The goal is the pressure at which MoSi2 (I4/mmm) has a volume per atom of 13.114 Å³, to within 0.030 Å³. Runs use PBEsol in VASP 6.6.1. Only the settings 0, 3, 6 and 12 GPa are available for runs.

The search begins at 0 GPa, with a result of 13.285 Å³. So far the result is too high. It is known that pressure lowers the volume per atom, so 6 GPa is the next setting to try. It gives 12.945 Å³.

A straight line through the two latest runs hits the target near 3.0 GPa, so the next run is at 3 GPa. It gives 13.109 Å³. This meets the target of 13.114 Å³ within tolerance, and the search ends after three runs in total.

Below is the full list of runs described above, in chronological order.

```
pressure (GPa)	volume per atom (Å³)
0	13.285
6	12.945
3	13.109
```